At which pressure does the mean nearest-neighbour distance of CdPtH6 (R-3) reach 1.692 Å, within 0.001 Å? Calculations with PET-OMAD-S in UPET answer this. Runs are possible only at 0, 1.5, 3 and 6 GPa.

We begin at 3 GPa and get 1.690 Å.

At this point the value is too low. The next setting follows from a known fact: pressure usually brings the atoms closer together. So we take 1.5 GPa. This gives 1.692 Å. That is close enough. The search took two runs.